## Controlling the mean nearest-neighbour distance of LaSb (rock salt) through the pressure

To locate the pressure giving a mean nearest-neighbour distance of 3.229 Å (within 0.002 Å) for LaSb (rock salt), a series of AM05 calculations was run in VASP. The grid of settings comprised 0, 0.5, 1 and 2 GPa only.

Starting at 1 GPa, we obtained 3.211 Å. The result was too low. It is known that pressure usually brings the atoms closer together. The search therefore moved to 0 GPa, and this run gave 3.230 Å. With this result inside the tolerance, the search ended.